# Matching a required volume per atom within crystals of space group P1

The target is a volume per atom of 11.1 Å³, with a tolerance of 0.5 Å³, among 12 crystals of space group P1. Each candidate is calculated separately with PBEsol in VASP 6.6.1.

For each candidate the mean atomic mass is already available, as listed here.

| candidate | mean atomic mass (u) |
|---|---|
| HfSnSe2S2 | 86.5 |
| AlGaIn4P6 | 61.8 |
| MgTiS3 | 33.7 |
| Na2H6SeSO10 | 16.2 |
| ZrSi3Ge2O12 | 28.5 |
| AlIn3AsP3 | 67.4 |
| AlGa6InO12 | 37.6 |
| SiSeS | 46.4 |
| Zn2Ag4Si2S5O3 | 51.7 |
| Li2Sb2Se3S | 65.8 |
| Ge2SnPbSe2S2 | 86.7 |
| CdHg5Te6 | 156.7 |

For crystals of space group P1, earlier results link a higher mean atomic mass to a larger volume per atom in most cases. This is used to pick the next candidate. The first candidate is Li2Sb2Se3S, with a volume per atom of 21.9 Å³. The last result lies above the target. Going to a lower mean atomic mass, the choice is Na2H6SeSO10 with 16.2 u, giving 11.1 Å³. This is close enough to 11.1 Å³, and the search ends here after two runs.